Calculations with PBEsol in CP2K were used to determine the biaxial strain in the (010) plane at which the density of WPN3 (Amm2) reaches 6.31 g/cm³, within 0.01 g/cm³. No settings other than -1, 0, +1 and +2 % were considered in the calculations.

At 0 %, the first run yields 6.39 g/cm³. The next run used +1 %, which gave 6.31 g/cm³. This setting was chosen on the side indicated by physics, since stretching a crystal usually lowers its density and the preceding value was too high. This value lies within the tolerance, so the search was concluded after two runs.